This search goes through 9 crystals that contain fluorine to find one whose mean nearest-neighbour distance is 1.21 Å, within 0.05 Å. Candidates are run one at a time with optPBE-vdW in VASP 6.6.1.

We already have the mean atomic mass for all candidates, as listed here.

```
candidate          mean atomic mass (u)
PbF2 (fluorite)                      82
HgF (I4/mmm)                        110
CaF2 (fluorite)                      26
C11F7 (C2/m)                         15
CaPbF4 (P4/mmm)                      54
H3C8NOF2 (P2_1/c)                    11
CaPb3F8 (Pm-3m)                      68
Ca3PbF8 (Pm-3m)                      40
NbF4 (I4/mmm)                        34
```

In earlier results for crystals that contain fluorine, the mean nearest-neighbour distance has mostly been larger where the mean atomic mass is higher, so the mean atomic mass serves as a guide for picking candidates.

1. For the first candidate, CaF2, the calculation gives 2.39 Å.
2. The result is above the target. We move to a crystal with a lower mean atomic mass, H3C8NOF2 at 11 u, and obtain 1.24 Å.

Its result is within the tolerance, so the search stops here with this crystal as the answer.